I want the strain along [001] under uniaxial stress at which the uniaxial stress of HfO2 (P4_2/nmc) reaches -3.919 GPa, within 0.700 GPa. I calculate it with AM05 in SIESTA. The available settings are -2.4, -1.2, +1.2 and +2.4 %, and nothing in between.

First run, at +1.2 %: 3.409 GPa. The value so far is too high. Since more stretching needs more tensile stress, I moved to -2.4 %, which gave -8.167 GPa. Drawing a straight line through the last two results, I expect the target at about -1.1 %. At -1.2 %, the nearest setting, the result is -3.949 GPa. That is within the tolerance, so I stop here.